At which thickness of a film with (11-20) faces does the surface energy of TiMoN2 (P-6m2) come to 2.91 J/m², to within 0.01 J/m²? Calculations with PBEsol in VASP are used to find out. Runs are limited to 4.3, 5.7, 7.1 and 8.5 Å.

At 7.1 Å, the calculated value is 2.94 J/m². As the value is too high and one run gives no direction, a second calculation is performed at 8.5 Å, with the result 2.91 J/m². This is within the tolerance, and the search ends.